Calculations with LAK in VASP are used to find the share of Mo replaced by W at which Mo (bcc) has a mean nearest-neighbour distance of 2.7688 Å, to within 0.0005 Å. At settings other than 0, 25, 50, 75 and 100 %, no runs could be done.

At 100 %, the first calculation gives 2.7779 Å. With the first run at the limit of the range and its value too high, only the settings on the far side were left to try. 50 % came next and gave 2.7730 Å.

A straight line through the last two runs reaches the target at about 7 %. The nearest available setting is 0 %, which gives 2.7685 Å. This is within the tolerance, so the search ended after three runs.